Which of 9 films that contain molybdenum reaches a net spin moment per atom of 0.23 μB, within 0.02 μB? We answer this with PBE in the unnamed plane-wave code, calculating one candidate at a time. Each candidate already has a density of states near the Fermi level from earlier calculations. The table collects these values.

```
candidate          crystal structure                     film  DOS within 0.2 eV of the Fermi level (states/eV per atom)
Ti3Ni2Mo5(010)                     –  12 Å, Ni at the surface                                                       1.29
VW2MoSi8(100)                      –    9 Å, V at the surface                                                       0.62
Cr2Ni5Mo3Si5(110)                  –  10 Å, Cr at the surface                                                       1.02
FeMoAs2(100)                  Pmn2_1                    8.4 Å                                                       0.81
V2Ni5Mo3Si5(110)                   –   10 Å, V at the surface                                                       1.30
Nb2Ni5Mo3Si5(110)                  –  10 Å, Nb at the surface                                                       0.91
Co3Mo(0001)                 P6_3/mmc                    4.1 Å                                                       1.30
Ta3Mo2N5(11-20)                    –   7 Å, Mo at the surface                                                       0.66
GaMo4S8(001)                   F-43m                   14.7 Å                                                       0.43
```

Earlier results for films that contain molybdenum show that those with a higher density of states near the Fermi level mostly have a larger net spin moment per atom. This guides the choice among the candidates.

Ta3Mo2N5(11-20) comes first and gives a net spin moment per atom of 0.00 μB. Too low, so we choose Nb2Ni5Mo3Si5(110), whose density of states near the Fermi level is higher at 0.91 states/eV per atom. Its result is 0.14 μB. A linear estimate through the last two results gives a density of states near the Fermi level of about 1.07 states/eV per atom for the target. Cr2Ni5Mo3Si5(110), at 1.02 states/eV per atom, comes closest among those left and yields 0.62 μB. The results so far and the search rule suggest that the wanted crystal should have a density of states near the Fermi level between 0.91 states/eV per atom and 1.02 states/eV per atom. No untried candidate falls in this range, so the search stops here. Across three runs, the closest value is 0.14 μB, for Nb2Ni5Mo3Si5(110).